At what biaxial strain in the (010) plane is the density of Mn3FeP4 (Pm) equal to 6.23 g/cm³, within 0.01 g/cm³? MACE-MPA-0 calculations in MACE 0.3.16 give the answer. The available settings are -0.75, 0, +0.75 and +1.5 %, and no others can be run.

The search starts at 0 %, with a result of 6.35 g/cm³. The value so far is too high. Since stretching a crystal usually lowers its density, the next setting is +0.75 %. It gives 6.29 g/cm³.

The last two results, joined by a straight line, hit the target at about +1.50 %. A run at +1.5 %, the nearest setting, gives 6.23 g/cm³. That result is close enough to 6.23 g/cm³. The search stops after three runs.